At what share of Si replaced by Ge does Si (diamond) reach a Debye temperature of 536 K, to within 20 K? I run Tersoff calculations in LAMMPS 22 Jul 2025 to answer that. The available runs cover 0, 37.5, 50, 87.5 and 100 %, with nothing in between.

I start at 37.5 % and get 474 K. Too low so far, and one point does not show which way to move. A second run at 87.5 % gives 397 K. That step takes me further from the target. I go the other way to 0 % and get 575 K. Although 536 K falls between the results for the neighbouring settings 0 % and 37.5 %, neither of them comes within the tolerance, so the search ends without a match. Of the two, 0 % comes closest with 575 K, and interpolating linearly between them puts the target near 14 %.